At what share of Co replaced by Mn does the density of states near the Fermi level of Co (fcc) come to 1.269 states/eV per atom within 0.009 states/eV per atom? I determined this with PW91 calculations in VASP. The crystal structures were relaxed beforehand with PBEsol, not with the method used here. The available runs cover 0, 3.7, 6.25 and 12.5 % and nothing in between.

The first run, at 3.7 %, gives 1.249 states/eV per atom.

The result lies below the target. I do not yet know which way to go, so I try 12.5 %, which gives 1.489 states/eV per atom.

The runs at 3.7 % and 12.5 % bracket the target. Next is 6.25 %, between the two: 1.294 states/eV per atom.

The search ends without a match. The target, 1.269 states/eV per atom, falls between the results for the neighbouring settings 3.7 % and 6.25 %, and neither of them is close enough. I list 3.7 % as the nearest, with 1.249 states/eV per atom. Interpolating linearly between the two, I would expect the target at about 4.8 %.